At which strain along [001] under uniaxial stress does the transverse strain of Si2C3 (I-4m2) come to 1.0 %, within 0.1 %? We answer this with CHGNet 0.3.0 calculations in the chgnet package. Calculations are only available at the following settings: -2.4, -1.2, +1.2 and +2.4 %.

At +1.2 %, the first run gives -0.4 %. The value so far is too low. Since a crystal that is stretched in one direction usually shrinks across it, the next setting to try is -1.2 %, which gave 0.5 %. Drawing a straight line through the last two results puts the target at about -2.5 %. We run at -2.4 %, the closest setting available, and get 1.0 %. With that, the result is within the tolerance and the search is done.

To keep things easy to follow, all runs are collected below in the order they were done.

```
strain (%),transverse strain (%)
1.2,-0.4
-1.2,0.5
-2.4,1.0
```